Using G0W0@r2SCAN in VASP, we calculate the minimum direct gap of 12 crystals that contain oxygen one by one until a value of 7.80 eV, within 0.20 eV, turns up. Before these calculations, the structures were relaxed with PBEsol.

For each candidate, the mean atomic mass is known in advance:

| candidate | structure | mean atomic mass (u) |
|---|---|---|
| Y2O3 | P-3m1 | 45 |
| Ca2Ti2S3O3 | Fmm2 | 32 |
| Ba2TiSnO6 | Fm-3m | 54 |
| AsO2 | C2/c | 36 |
| AlGa2Cu3O6 | C2/m | 38 |
| Ba2HfTiO6 | Fm-3m | 60 |
| MgO | rock salt | 20 |
| Na2BH4ClO4 | P4/nmm | 13 |
| Ca2MgO3 | Immm | 25 |
| TiSi3O8 | Cmmm | 22 |
| LaAl2BiO6 | P-3m1 | 50 |
| Ba2TiPbO6 | Fm-3m | 63 |

Earlier results for crystals that contain oxygen show that those with a higher mean atomic mass mostly have a smaller minimum direct gap. We use this to guide the choice.

The calculation for LaAl2BiO6, our first candidate, gives a minimum direct gap of 3.96 eV. That's too low, so next is a crystal with a lower mean atomic mass: MgO, at 20 u. It gives 7.71 eV. The result is close enough to 7.80 eV, so we have found the crystal we were after.